Calculations with LDA in Elk search 9 crystals that contain oxygen for a band gap of 1.438 eV, within 0.080 eV, one candidate at a time. A prior relaxation with r2SCAN supplies the crystal structures for these calculations.

For every candidate, the mean atomic mass is available beforehand and appears in the table below.

```
candidate  structure  mean atomic mass (u)
BaTiO3          P4mm                    47
AlCuO2      P6_3/mmc                    31
ScNbPb2O6     P4/mmm                    65
Sc3CuO         Pm-3m                    43
MgSc3O         Pm-3m                    35
Sr2ScNbO6     P4/mmm                    41
Ba3GeO         Pm-3m                   100
PtO2        fluorite                    76
Sc3GaO6           R3                    30
```

Among crystals that contain oxygen, a higher mean atomic mass mostly goes with a smaller band gap, as earlier results show. The search uses this to pick candidates.

A calculation for Ba3GeO, the first candidate, yields 0.000 eV. To raise the result, the next candidate is PtO2, whose mean atomic mass of 76 u is lower. It gives 0.000 eV. Too low, so we pick a crystal with a lower mean atomic mass. The choice is BaTiO3, at 47 u, which gives 1.768 eV. That is too high, so the next candidate has a higher mean atomic mass: ScNbPb2O6, at 65 u. It gives 1.416 eV. This matches the target of 1.438 eV, and the search stops after four runs.